The target is a work function of 4.56 eV, with a tolerance of 0.05 eV. The candidates are 9 films that contain selenium. The work function comes from PBEsol calculations in VASP, one crystal at a time.

Earlier calculations provide these values of the mean nearest-neighbour distance:

| candidate | crystal structure | film | mean nearest-neighbour distance (Å) |
|---|---|---|---|
| In2TeSe(11-20) | R-3m | 8.5 Å | 2.85 |
| MgCuSe2(100) | Pmn2_1 | 4.0 Å | 2.34 |
| Pd7Se2(010) | P2_1/c | 10.7 Å | 2.41 |
| Co3Se4(001) | C2/m | 5.3 Å | 2.18 |
| NiSe(11-20) | – | 10 Å, Se at the surface | 2.32 |
| CuSe(110) | – | 8 Å, Se at the surface | 2.29 |
| TlNi2Se2(101) | I4/mmm | 3.7 Å | 2.43 |
| TiSe(001) | Pnma | 6.2 Å | 2.52 |
| PdSeS(010) | Pca2_1 | 17.1 Å | 2.28 |

Among films that contain selenium, those with a larger mean nearest-neighbour distance mostly have a smaller work function. The search uses this as a guide. The search starts with TiSe(001). The result is 4.01 eV. Below the target. The search turns to NiSe(11-20), whose mean nearest-neighbour distance is 2.32 Å, a smaller value. Its result is 5.00 eV. A straight line through the last two results puts the target at a mean nearest-neighbour distance of about 2.41 Å. Of the candidates left, Pd7Se2(010) comes nearest, with 2.41 Å. It gives 4.86 eV. Too high. TlNi2Se2(101) is chosen next for its larger mean nearest-neighbour distance of 2.43 Å. The result is 4.53 eV. The crystal meets the target. No further candidates are needed.